On the surface energy of films with (111) faces and the search for a target value

A crystal with a surface energy of 2.7 J/m² within 0.1 J/m² is sought among 10 films with (111) faces. The calculations, performed one candidate at a time, employ PBEsol in the unnamed code. The following table gives the mean nearest-neighbour distance of the candidates, taken from previous calculations.

```
candidate	crystal structure	film	mean nearest-neighbour distance (Å)
Ti3Au(111)	Cu3Au type	9.3 Å	2.805
Sn(111)	fcc	5.6 Å	3.194
Fe3Pt(111)	Cu3Au type	10.6 Å	2.578
Mg2Sc6O(111)	Fm-3m	20.8 Å	2.414
Mo(111)	bcc	6.3 Å	2.593
Ru(111)	fcc	6.5 Å	2.603
In8Ag3Au(111)	Pm-3m	7.6 Å	2.806
FeNi3(111)	Cu3Au type	6.0 Å	2.436
Rb2SbCl6(111)	Fm-3m	5.8 Å	2.704
MnBe3(111)	Cu3Au type	9.3 Å	2.196
```

Within films with (111) faces, a larger mean nearest-neighbour distance has mostly been found together with a lower surface energy in previous results, and this observation informs which candidate is examined next. For the first candidate, Mg2Sc6O(111), the calculation yields 1.3 J/m². This result is too low, so a crystal with a smaller mean nearest-neighbour distance is chosen next: MnBe3(111), with a mean nearest-neighbour distance of 2.196 Å. It gives 2.7 J/m². This identifies the crystal sought, and no further candidates need to be examined.